**Effect of strain along [0001] under uniaxial stress on the uniaxial stress of MgZn2CdO4 (R3m)**

At what strain along [0001] under uniaxial stress does the uniaxial stress of MgZn2CdO4 (R3m) come to 1.9 GPa, within 0.3 GPa? Calculations with PBEsol in VASP 6.6.1 answer this. Values exist only at -2, -1, +1 and +2 %, with no intermediate settings.

A first calculation at -2 % yields -3.3 GPa.

The value so far is too low. Since more stretching needs more tensile stress, the next run uses +1 %, which gives 1.7 GPa.

This is within the tolerance of the target, and the search ends.